Finding the pressure that gives SiGeO4 (P-6m2) the lattice parameter c we want

Suppose we want the lattice parameter c of SiGeO4 (P-6m2) to be 8.7737 Å, give or take 0.0080 Å. What pressure is needed? Calculations with rigid-ion Morse, using LAMMPS, will tell us. Each calculation has to use one of the settings listed here: 0, 2, 4 and 8 GPa.

Starting at 0 GPa, we obtain 8.8612 Å. At the moment the value is too high. It helps to recall that pressure usually shortens the lattice parameters. Following this, we choose 4 GPa, and the result is 8.7718 Å. The result is close enough to the target value of 8.7737 Å, so no further runs are needed. Interpolating between the runs we have made, exactly 8.7737 Å corresponds to about 3.91 GPa.